You wanted to know what strain along [001] under uniaxial stress brings the volume per atom of WGe2 (I4/mmm) to 15.562 Å³, give or take 0.010 Å³. I ran MACE-MPA-0 calculations in MACE to find out. We can run at -1.5, -0.75, 0, +0.75 and +1.5 %, but not at anything in between or beyond those.

To begin with I did a run at 0 % and got 15.486 Å³. So far the value had come out too low. As stretching a crystal usually gives it more volume, the sensible next step was +0.75 %, and that run gave 15.561 Å³. That falls within the tolerance, so no further runs were needed.